Search for a target band gap among crystals that contain sulfur

Among 12 crystals that contain sulfur, one with a band gap of 4.2 eV, to within 0.2 eV, is sought. Each candidate is calculated in turn with mBJ in VASP. Before these calculations, all structures had been relaxed with LDA.

Below, each candidate is listed with its known mean atomic mass.

<table>
<tr><th>candidate</th><th>mean atomic mass (u)</th></tr>
<tr><td>Cs2Cd3SN2 (P6/mmm)</td><td>83</td></tr>
<tr><td>Na4SeSO8 (F222)</td><td>24</td></tr>
<tr><td>ZrS2 (P4_2/nmc)</td><td>52</td></tr>
<tr><td>LiAgS (Cmcm)</td><td>49</td></tr>
<tr><td>SnPbTeS (P4/mmm)</td><td>121</td></tr>
<tr><td>Sn2Pb2Te2SeS (P4/mmm)</td><td>127</td></tr>
<tr><td>Si3GeSe4S4 (P1)</td><td>50</td></tr>
<tr><td>Cd8Se3S5 (Pm)</td><td>81</td></tr>
<tr><td>SiGe3Se4S4 (P1)</td><td>58</td></tr>
<tr><td>Zn4CdS5 (I-4m2)</td><td>53</td></tr>
<tr><td>Cd2Sn2Se3S (R3m)</td><td>91</td></tr>
<tr><td>Hg3SeS2 (P3m1)</td><td>124</td></tr>
</table>

The choice among crystals that contain sulfur is guided by earlier results. Within crystals that contain sulfur, a higher mean atomic mass mostly comes with a smaller band gap.

A first calculation for ZrS2 yields 1.3 eV.

This is too low, so a crystal with a lower mean atomic mass is next: Na4SeSO8, at 24 u. It gives 7.1 eV.

A straight line through the last two points suggests a mean atomic mass of about 38 u, so LiAgS, with 49 u, is next. It gives 2.1 eV.

Over three runs, no crystal with the wanted mean atomic mass was found. The rule guiding the search, together with the results, puts this value between 24 u and 49 u. None of the untried candidates lies in that interval. LiAgS came closest, at 2.1 eV.